We searched for the strain along [1-100] under uniaxial stress that brought the density of In8TeSe4S3 (P3m1) to 5.278 g/cm³, to within 0.005 g/cm³, using PBE+D3(BJ) calculations in VASP 6.6.1. Only a fixed set of settings was available for the simulations: -2, -1, 0, +1 and +2 %.

At 0 %, the starting point, the result was 5.226 g/cm³. The value so far was too low. Since stretching a crystal usually lowers its density, the next run used −1 %, which gave 5.251 g/cm³.

A straight line through the last two runs reached the target at about −2.1 %. The nearest available setting was −2 %, which gave 5.276 g/cm³. That was close enough to 5.278 g/cm³, and the search ended after three runs.